At which biaxial strain in the (001) plane does the mean nearest-neighbour distance of TaNbSe8 (P422) reach 2.632 Å, within 0.002 Å? Calculations with PBE in VASP answer this question. For this search, the permitted settings are 0, +0.8, +1.6 and +2.4 % and no others.

A first run at 0 % results in 2.601 Å. Because stretching a crystal usually moves its atoms apart, a value that is too low calls for a move toward +0.8 %. The run there gives 2.615 Å.

The last two runs, joined by a straight line, point to about +1.77 %. Taking the nearest setting, +1.6 %, gives 2.631 Å. That is close enough to 2.632 Å, so the search stops after three runs.